**Search among crystals that contain tellurium by density**

Among 14 crystals that contain tellurium, a crystal with a density of 5.372 g/cm³ within 0.100 g/cm³ is sought. The density is calculated for one candidate at a time, with PBEsol in VASP 6.6.1. Values of mean atomic mass, already known, are tabulated for the candidates below.

| candidate | structure | mean atomic mass (u) |
|---|---|---|
| Mg3BeTe4 | P-43m | 74 |
| HfTeO | P3m1 | 107 |
| Hg4TeSe2S | P3m1 | 140 |
| As4Te3 | C2/m | 97 |
| ZnHg5Te3Se3 | Cm | 141 |
| Cd4TeSeS2 | Cmmm | 90 |
| Cd4TeSeS2 | P-4m2 | 90 |
| Pb2TeS | C2/m | 144 |
| MgZnGe2Te6 | Pm | 100 |
| Cd2TeSe | Cm | 108 |
| AlAgSiTe4 | I-4 | 96 |
| Cd2TeSe | C2 | 108 |
| Cd4TeSe2S | Cm | 96 |
| GaIn3Te2S4 | Cm | 80 |

The choice is guided by earlier results for crystals that contain tellurium, in which a higher mean atomic mass mostly came with a higher density.

A value of 5.916 g/cm³ is calculated for the first candidate, MgZnGe2Te6.

With the result too high, Cd4TeSeS2 (P-4m2) is calculated next, as its mean atomic mass of 90 u is lower. The value obtained is 5.373 g/cm³.

This is the crystal that was looked for. The search is concluded after two runs.